### Finding the share of N replaced by C that gives Ta4Nb2N3 (Cm) a target volume per atom

Calculations with PBEsol in VASP 6.6.1 are used to find out at which share of N replaced by C the volume per atom of Ta4Nb2N3 (Cm) equals 13.23 Å³, to within 0.03 Å³. Only the settings 0, 33.3, 66.7 and 100 % can be computed.

At 33.3 %, the first calculation gives 13.28 Å³. The value is too high. Since one run alone does not tell which direction lowers it, a second run follows at 66.7 %, giving 13.47 Å³. The last step increased the distance to the target, so the next setting, 0 %, lies on the other side. It gives 13.14 Å³. The search ends without a setting inside the tolerance. Between 0 % and 33.3 %, two adjacent settings, the result passes through 13.23 Å³, yet neither run is close enough. The nearer one is 33.3 %, giving 13.28 Å³, and a linear estimate puts the target at roughly 21 %.

Each run mentioned above is summarised in the table that follows, in the order it was made.

```
share replaced (%)  volume per atom (Å³)
33.3                               13.28
66.7                               13.47
0                                  13.14
```